We want the strain along [110] under uniaxial stress at which Fe2Co3Ni2 (I4mm) has a mean nearest-neighbour distance of 2.466 Å. A deviation of up to 0.001 Å is acceptable. The calculations use PET-OMat-S in UPET 0.3.1. The allowed settings are 0, +1.2, +2.4 and +3.6 %, and no others.

Step 1: run at 0 %. The value is 2.471 Å.

The first setting lies at the end of the range. Its value is too high. So the search continues on the one side that is left, with +1.2 %. This gives 2.466 Å. The result agrees with the target 2.466 Å within the tolerance. We stop after two runs.